The density of Mn3Al (I4/mmm) depends on the biaxial strain in the (001) plane. The setting at which it reaches 6.556 g/cm³, within 0.004 g/cm³, is located here by calculations with optB86b-vdW in VASP. It should be understood that results can be obtained solely at -2, -1, 0, +1 and +2 %.

A first calculation at 0 % yields 6.581 g/cm³.

The value obtained so far is too high. Since stretching a crystal usually lowers its density, the next run is made at +1 %, which gives 6.562 g/cm³.

The direction was right, the distance too small. A run at +2 %, beyond the last setting, gives 6.553 g/cm³.

The target is reached at +2 %, with 6.553 g/cm³. A total of three runs was needed.

Interpolated between the runs, the exact target of 6.556 g/cm³ lies at approximately +1.67 %.